Which of 12 crystals that contain magnesium has a volume per atom of 12.3 Å³, within 0.5 Å³? The volume per atom is calculated for one candidate at a time with PBE in VASP 6.6.1.

The table lists the known mean atomic mass of every candidate.

```
candidate      structure  mean atomic mass (u)
MgAs2H4O8            P-1                    20
LiMgSn      half-Heusler                    50
Ca2MgGe2Pb         P-4m2                    76
CaMgHf2P4         P4/mmm                    68
Mg3In3SiGe            Pm                    65
MgSi2GeP4            I-4                    35
MgCd4S5              R3m                    63
MgZnGe4O10          Amm2                    34
SrMgF4            Cmc2_1                    31
Mg2Zn2GeO5           R3m                    33
MgGa2N2F2          F-43m                    33
MgZnCd2O4           Amm2                    47
```

For crystals that contain magnesium, earlier results indicate that the volume per atom mostly rises with the mean atomic mass: a higher mean atomic mass usually means a larger volume per atom. This informs the selection.

Starting with Ca2MgGe2Pb, the result is 28.5 Å³. Too high, so the search turns to a lower mean atomic mass, choosing SrMgF4 (31 u), which gives 13.9 Å³. A straight line through the last two results puts the target at a mean atomic mass of about 26 u. Of those left, MgAs2H4O8 comes nearest (20 u) and gives 12.4 Å³. It is thus the crystal sought, found after three runs.